# Mean nearest-neighbour distance as the selection criterion among crystals that contain molybdenum

Which of 13 crystals that contain molybdenum has a mean nearest-neighbour distance of 2.45 Å, within 0.02 Å? To answer this, r2SCAN+D3(BJ) calculations in VASP were run for one candidate at a time.

The candidates and their known mean atomic masses are listed below.

| candidate | structure | mean atomic mass (u) |
|---|---|---|
| ZrMo2O8 | C2/m | 37.4 |
| MoSeS | R3m | 69.0 |
| ReMoTe2S2 | P-6m2 | 100.2 |
| Mo2Te3Se | Pm | 108.9 |
| WMoSe4 | C2/m | 99.3 |
| Mo4TeSe4S3 | P3m1 | 77.0 |
| MoS2 | P2_1/m | 53.4 |
| WMoTe2S2 | Cm | 99.9 |
| WMoTe2Se2 | Pmn2_1 | 115.5 |
| WMoTe4 | Cm | 131.7 |
| WMo3Se6S2 | Cm | 84.1 |
| MoN | WC type | 55.0 |
| NbW2MoS8 | Pmm2 | 67.8 |

Among crystals that contain molybdenum, a higher mean atomic mass had mostly gone with a larger mean nearest-neighbour distance in earlier results. The search used this as a guide, within crystals that contain molybdenum only.

Candidate 1, WMoTe2S2, gave a mean nearest-neighbour distance of 2.51 Å. The result lay above the target. The next candidate, WMoSe4, had a lower mean atomic mass (99.3 u) and gave 2.53 Å. For WMoSe4, the value went the wrong way despite the rule of thumb. The mean atomic mass alone did not decide the outcome, and the search went on. Since the value exceeded the target, WMo3Se6S2 was chosen for its lower mean atomic mass of 84.1 u. Its result was 2.46 Å. This was the crystal sought, and the search for 2.45 Å ended after three runs.